**Finding a target band gap among crystals of space group Cc**

Among 13 crystals of space group Cc, the search looks for one with a band gap of 0.985 eV (within 0.200 eV). Each candidate is calculated separately with r2SCAN in VASP 6.6.1. Before these calculations, all structures were relaxed with a different method, PBE.

The search uses the mean atomic mass of each candidate, already known and given in this table.

```
candidate	mean atomic mass (u)
ReMoO5	52
GaAgSeS	72
In2PbO4	72
SrLiB3S6	29
BaSeS	83
SiO2	20
SnO2	50
KFeSeS	51
SnSiO4	35
Si2PbN4	46
HfSiN2O	50
Na3WN3	42
Au2PbS3	116
```

Within crystals of space group Cc, previous results show an opposite trend between the two properties: as the mean atomic mass increases, the band gap mostly decreases. The next candidate is chosen with this in mind.

1. SnO2 is calculated first, with a result of 2.580 eV.
2. That is above the target. The next candidate therefore has a higher mean atomic mass: GaAgSeS, at 72 u, which gives 0.925 eV.

With this result the search is complete. It took two runs in total.